**Search over isotropic strain for a chosen energy above the undeformed crystal of CdS (wurtzite)**

This search determined the isotropic strain at which the energy above the undeformed crystal of CdS (wurtzite) equalled 8 meV/atom within 2 meV/atom, using LDA in the unnamed code. The runs were restricted to the following settings: -3, -2.4, -1.8, -1.2 and −0.6 %.

At −1.8 %, the starting point, the result was 16 meV/atom. The value so far was too high. Since the energy rises as the crystal is deformed further, the next run used −0.6 %, which gave 2 meV/atom.

The runs at −1.8 % and −0.6 % enclosed the target. A run at −1.2 %, lying between them, gave 7 meV/atom. The result lay within the tolerance around the target of 8 meV/atom, so no further run was made.